## The band gap of Sc2FeBiO6 (R3) and the biaxial strain in the (11-20) plane that delivers it

Our target is a band gap of 0.978 eV for Sc2FeBiO6 (R3), within 0.006 eV, and the setting to vary is the biaxial strain in the (11-20) plane. Each run is an LDA calculation in CP2K. The structures used here come from an earlier relaxation with PBEsol, a different method from the one used for the values. Only certain settings are open to the calculations here, namely 0, +1.5, +3 and +4.5 %.

The first run, at +4.5 %, gives 0.861 eV. The search began at an extreme setting, and the result came out too low. That leaves settings on one side only. Trying +3 % next gives 0.920 eV. On a straight line through the last two points, the target falls at about +1.5 %. The closest setting we can use is +1.5 %, and it yields 0.956 eV. Drawing a straight line through the two most recent results puts the target near +0.6 %. We run at 0 %, the closest setting on offer, and get 0.974 eV. The result is within the tolerance, so the search finishes after four runs.